Selecting among crystals that contain germanium by effective electron mass

To find a crystal among 12 crystals that contain germanium with an effective electron mass of 0.35 mₑ to within 0.01 mₑ, sequential LDA calculations were carried out in VASP 6.6.1. For each candidate, the minimum direct gap had been obtained in earlier calculations. These values are shown below.

| candidate | structure | minimum direct gap (eV) |
|---|---|---|
| HfSiGePbO8 | P-1 | 1.394 |
| ZrGe5N8 | R-3m | 0.977 |
| Ca2GeO4 | I4/mmm | 3.913 |
| Ge5SnN8 | R-3m | 1.520 |
| SiGeSn2O8 | C2/m | 1.688 |
| YNbSiGeO8 | I-4m2 | 3.246 |
| SiGeS4 | I4_1/a | 1.304 |
| TaInGe2O6 | Fm-3m | 1.632 |
| Ge5SnN8 | I-4 | 1.645 |
| Si3GeO8 | C2/m | 4.122 |
| Si2GeSnO8 | Pmmm | 2.590 |
| Si3Ge3N8 | C2 | 3.280 |

For crystals that contain germanium, earlier results indicated that the effective electron mass was mostly larger when the minimum direct gap was larger. The choice of candidates followed this trend.

1. The calculation for YNbSiGeO8, the first candidate, yielded 2.29 mₑ.
2. This result was too high, so a crystal with a smaller minimum direct gap was taken next: SiGeS4, with 1.304 eV, gave 0.35 mₑ.

The search among crystals ended here, as this candidate matched the target within the tolerance.